Search for a target density of states near the Fermi level among crystals that contain titanium

Calculations with PBEsol in VASP 6.6.1 are used to identify, among 16 crystals that contain titanium, a crystal with a density of states near the Fermi level of 0.435 states/eV per atom, within 0.030 states/eV per atom. Candidates are taken one at a time. Values of volume per atom from earlier calculations are available for all candidates and are given below.

| candidate | structure | volume per atom (Å³) |
|---|---|---|
| HfTiCuBi3 | Pmm2 | 21.88 |
| Hf2TiVSi4 | Pmmm | 15.20 |
| ZrTi2Ni2Si3 | Pm | 14.26 |
| TiNbMo2 | Imm2 | 15.88 |
| TiP | rock salt | 14.99 |
| HfTiCrN3 | P3m1 | 9.68 |
| TiCo2Cu | P3m1 | 11.85 |
| Zr2TiSi2 | P4/mbm | 17.26 |
| ScTi6Mo | P-6m2 | 17.00 |
| TiCu3O4 | P2/m | 11.30 |
| TiAg3 | P6_3/mmc | 16.64 |
| TiVSi4 | Amm2 | 13.31 |
| ScTiSi | P4/nmm | 17.61 |
| Sr2TiCoO6 | P4/mmm | 11.14 |
| HfTiSi2Ge2 | F222 | 15.62 |
| Ti3GeO4 | Imm2 | 10.60 |

For crystals that contain titanium, a larger volume per atom has in earlier results usually been accompanied by a higher density of states near the Fermi level. The next candidate was selected accordingly. Starting with HfTiCuBi3, the calculated value is 0.707 states/eV per atom. Since the result is too high, ScTiSi is chosen next for its smaller volume per atom of 17.61 Å³. Its calculated value is 0.868 states/eV per atom. The result for ScTiSi moved away from the target, contrary to the rule of thumb, so the volume per atom does not alone determine the outcome. The search continues. Since the result is too high, TiVSi4 is chosen next for its smaller volume per atom of 13.31 Å³. Its calculated value is 0.505 states/eV per atom. A linear estimate based on the two most recent results suggests a volume per atom near 12.48 Å³. Calculated next is TiCo2Cu, the nearest remaining at 11.85 Å³, giving 0.955 states/eV per atom. Contrary to the rule of thumb, TiCo2Cu gives a value further from the target. The volume per atom is therefore not the sole factor, and the search goes on. To lower the result, a candidate with a smaller volume per atom is selected: HfTiCrN3 (9.68 Å³), giving 0.369 states/eV per atom. From the last two results, a linear estimate gives a volume per atom of roughly 9.92 Å³. The nearest remaining candidate, Ti3GeO4, has 10.60 Å³ and gives 0.450 states/eV per atom. This crystal is therefore the one sought.